Target band gap of GaAl3As4 (P-43m): scan over biaxial strain in the (111) plane

Calculations with PBEsol+D3(BJ) in Quantum ESPRESSO 7.5 were run for GaAl3As4 (P-43m) to find the biaxial strain in the (111) plane giving a band gap of 0.56 eV, within 0.03 eV. The crystal structures had been relaxed beforehand with PBE. Only the settings 0, +1.5, +3 and +4.5 % were accessible to the calculations.

Starting at 0 %, the calculation returned 0.93 eV. The opening run sat at one end of the range of settings, and its result was too high. That left settings on one side only, and the run at +3 % that followed gave 0.58 eV. With 0.58 eV at +3 %, the target of 0.56 eV was met, after two runs.